# The defect formation energy of germanium vacancies and a search for a target value

This search covers 11 germanium vacancies. The target defect formation energy is 2.53 eV, with a tolerance of 0.40 eV. One candidate at a time is calculated with SevenNet-0, using SevenNet 0.13.0. The following table lists the outward shift of the neighbours of the candidates. Each value is taken from earlier calculations.

```
candidate   crystal structure                                                                  defect  mean outward shift of neighbours (Å)
SiGeO4                   Cmmm   Ge vacancy, +1.6% biaxial strain in the (001) plane, cell of 23 atoms                                  0.10
Si9Ge5                     C2                              Ge vacancy (site 1 of 3), cell of 27 atoms                                 −0.31
Ge                   P6_3/mmc  Ge vacancy, +1.5% biaxial strain in the (0001) plane, cell of 35 atoms                                 −0.32
SiGe5Sn2                  R3m                              Ge vacancy (site 1 of 5), cell of 31 atoms                                 −0.55
ZnGeO3                    R-3                                            Ge vacancy, cell of 39 atoms                                  0.23
Ge9Sn                     R3m                              Ge vacancy (site 7 of 9), cell of 29 atoms                                 −0.30
Si11Ge                   P3m1                                            Ge vacancy, cell of 47 atoms                                 −0.24
Si3Ge3SnC                 R3m                                            Ge vacancy, cell of 31 atoms                                 −0.25
SiGe3                    P3m1                              Ge vacancy (site 5 of 9), cell of 35 atoms                                 −0.60
Si3Ge2SnC2               P3m1                              Ge vacancy (site 2 of 2), cell of 31 atoms                                 −0.38
GeBi2Te4                    –                                     Ge vacancy, sheet, cell of 27 atoms                                 −0.02
```

Within germanium vacancies, crystals with a larger outward shift of the neighbours mostly show a higher defect formation energy. This comes from earlier results. It guides which candidate we try.

1. The Ge vacancy in SiGeO4 is the first candidate. It gives a defect formation energy of 10.65 eV.
2. The value is too high. We therefore choose a crystal with a smaller outward shift of the neighbours. That crystal is the Ge vacancy in Si3Ge2SnC2, with −0.38 Å. It gives 0.43 eV.
3. The last two results define a straight line. That line reaches the target at an outward shift of the neighbours of about −0.28 Å. Of the candidates left, the Ge vacancy in Ge9Sn is nearest (−0.30 Å). It yields 1.14 eV.
4. The value lies below the target. So the next candidate should have a larger outward shift of the neighbours. We take the Ge vacancy in Si11Ge, whose outward shift of the neighbours is −0.24 Å. The result is 2.36 eV.

The result lies within the tolerance. So this is the crystal sought.